PBEsol+D3(BJ)-ATM calculations with the unnamed code locate the biaxial strain in the (10-10) plane giving LaCuO2 (R-3m) a volume per atom of 17.067 Å³ (tolerance 0.030 Å³). Calculations are available only at -1.6, -0.8, 0, +0.8 and +1.6 %.

A first calculation at +1.6 % yields 17.672 Å³. With the value too high, the next step follows from physics: stretching a crystal usually gives it more volume. Hence 0 %, giving 17.384 Å³. The linear estimate is about -1.76 %. Its nearest available setting, -1.6 %, returns 17.087 Å³. This meets the target of 17.067 Å³ within tolerance, ending the search after three runs.